We look for the biaxial strain in the (001) plane at which LuVO4 (I4_1/amd) has a mean nearest-neighbour distance of 1.8050 Å (to within 0.0008 Å), using HSE06 in the unnamed code. Runs can be performed at 0, +0.8, +1.6 and +2.4 %, but not at any intermediate setting.

We start at 0 %, which gives 1.7889 Å. Because stretching a crystal usually moves its atoms apart, a value that is too low points toward +0.8 %. That run gives 1.7942 Å. The last two runs suggest, on a straight line, a setting of about +2.43 %. We use +2.4 % and get 1.8048 Å. That result meets the target of 1.8050 Å within the tolerance, and we stop after three runs.